Which pressure gives ZnGeN2 (P-6m2) a Fermi velocity of 3.299 ×10⁵ m/s, to within 0.002 ×10⁵ m/s? We find out by calculating with PBE+D3(BJ) in VASP. We can only run calculations at 0, 1.5, 3 and 6 GPa, so those are the settings we have to work with.

The first run, at 0 GPa, gives 3.293 ×10⁵ m/s.
Starting at an end of the range, we get a value that is too low. That leaves one direction to search in. 3 GPa comes next and gives 3.382 ×10⁵ m/s.
The target falls between what we get at 0 GPa and at 3 GPa. We try 1.5 GPa, in between, and it gives 3.299 ×10⁵ m/s.
We are within the tolerance now, so we can stop. In total it takes three runs.